Among 11 crystals of space group Cmmm that contain niobium, we look for a bulk modulus of 135.77 GPa within 8.00 GPa. Candidates are run one after another, with PBEsol in the unnamed plane-wave code.

Earlier calculations provide the following values of mean nearest-neighbour distance for the candidates.

```
candidate    mean nearest-neighbour distance (Å)
TaNbAl10Pt4                                 2.61
NbMoSi4                                     2.64
TaNb                                        2.84
Ti2TaNbN4                                   2.14
NbBiO4                                      2.04
NbWO4                                       1.99
TiNbAl6                                     2.69
TaNbAl6                                     2.70
Ti2NbMoN4                                   2.13
NbWSi4                                      2.64
ZrNb                                        2.92
```

In crystals of space group Cmmm that contain niobium, a lower bulk modulus mostly goes with a larger mean nearest-neighbour distance, according to earlier results. This guides the search.

1. For Ti2TaNbN4, the first candidate, the bulk modulus is 323.12 GPa.
2. Above target. ZrNb has a larger mean nearest-neighbour distance, 2.92 Å, and gives 130.42 GPa.

This crystal is the one we were looking for.